## Searching selenium-doped crystals for a target change in volume per atom

This record follows a search through 11 selenium-doped crystals for a change in volume per atom of 2.141 %, within 0.100 %. Each candidate is calculated in turn with PET-OMat-S, using UPET. Earlier calculations give the distance to the site's neighbours for every candidate, as shown in the following table.

```
candidate    crystal structure                                                             defect  mean distance to neighbours (Å)
Al3Ga3SbAs5               P3m1                                         Se-doped, cell of 36 atoms                             2.61
Cs2Rb2PCl                 R-3m                                         Se-doped, cell of 24 atoms                             3.66
Al4B4Sb5As3               P3m1                                         Se-doped, cell of 48 atoms                             2.68
ZnSnO3                     R-3                                         Se-doped, cell of 40 atoms                             2.50
SiO2                    P3_221                                         Se-doped, cell of 27 atoms                             1.86
Mg2AsH                  P4/mmm                                         Se-doped, cell of 32 atoms                             2.88
Al2O3                     R-3c                                         Se-doped, cell of 40 atoms                             2.21
Ta2AsP                    Imm2                                         Se-doped, cell of 36 atoms                             2.62
GaSb                     I-4m2  Se-doped, +3% biaxial strain in the (001) plane, cell of 32 atoms                             2.68
Al2GaSb2As                P3m1                                         Se-doped, cell of 24 atoms                             2.63
Al3AsP2                   P3m1                                         Se-doped, cell of 24 atoms                             2.54
```

In earlier results for selenium-doped crystals, the change in volume per atom was mostly smaller when the distance to the site's neighbours was larger. The next candidate is chosen with this in mind.

For the first candidate, Se-doped Ta2AsP, the change in volume per atom comes out as 0.611 %. The value lies below the target. The next candidate, Se-doped Al2O3, has a smaller distance to the site's neighbours of 2.21 Å and yields 2.743 %. Drawing a straight line through the last two results, we expect the target near a distance to the site's neighbours of 2.33 Å. Se-doped ZnSnO3, with 2.50 Å, is the nearest remaining candidate and gives 2.142 %. That matches the target of 2.141 %, so this crystal is the one sought.